One candidate at a time, LDA calculations in Quantum ESPRESSO 7.5 give the refractive index of 8 crystals that contain magnesium until one reaches 2.059, within 0.020. Geometries were taken from PBEsol relaxations done before these calculations.

Candidates and their band gap, from earlier calculations:

| candidate | structure | band gap (eV) |
|---|---|---|
| MgS | rock salt | 2.59 |
| SrMg2N2 | P4mm | 1.17 |
| MgO | rock salt | 4.70 |
| MgBe2N2 | P-3m1 | 4.07 |
| CsMgF3 | cubic perovskite | 6.76 |
| MgO | wurtzite | 3.40 |
| MgZnO2 | P4/mmm | 1.60 |
| MgS | zinc blende | 3.22 |

The choice rests on earlier results for crystals that contain magnesium. There, the refractive index is mostly lower where the band gap is larger.

A first run on MgO (rock salt) returns a refractive index of 1.796. Too low. A crystal with a smaller band gap comes next: MgS (zinc blende), at 3.22 eV. It gives 2.048. This is the crystal that was looked for.